We want the pressure that brings the density of CaPd2 (cubic Laves) to 8.245 g/cm³, give or take 0.040 g/cm³. Calculations with revTPSS, run in VASP 6.6.1, are used to find it. Worth bearing in mind that runs are limited to 0, 4, 8 and 12 GPa.

A first calculation at 0 GPa comes out at 7.542 g/cm³. Because pressure raises the density, and the current value is too low, 8 GPa is the setting to try next. It gives 8.038 g/cm³. Drawing a straight line through the last two points puts the target near 11.3 GPa. We run the nearest available setting, 12 GPa, and get 8.249 g/cm³. This meets the target of 8.245 g/cm³ to within the tolerance, and the search ends.